Target: a density of 4.719 g/cm³ for SiGe2Sn (R3m), within 0.009 g/cm³. The biaxial strain in the (0001) plane is varied. Runs use GFN1-xTB in tblite 0.8.0. Runs are available only at 0, +1, +2 and +3 %.

At 0 %, the first run gives 4.783 g/cm³. Current value: too high. It is known that stretching a crystal usually lowers its density. That points to +2 %, which gives 4.662 g/cm³.

By a straight line through the last two results, the target lies near +1.1 %. So the next run is at +1 %. It gives 4.722 g/cm³. That is close enough to 4.719 g/cm³. Search done after three runs.

Each run from the text above is listed here in the order it was done.

| strain (%) | density (g/cm³) |
|---|---|
| 0 | 4.783 |
| 2 | 4.662 |
| 1 | 4.722 |